To locate the strain along [110] under uniaxial stress at which Ge (diamond) attains a transverse strain of 0.16 % within 0.02 %, we performed PET-OMat-S calculations in UPET at several settings. The setup permits computations at -1, -0.5, +0.5 and +1 %, and no further settings are included in the series.

A first calculation at -0.5 % gives a value of 0.07 %. As the current result is too low and a crystal that is stretched in one direction usually shrinks across it, the search continues on the side this indicates, with -1 %. That run gives 0.16 %. Since this falls inside the tolerance, the search ends, after two runs in total.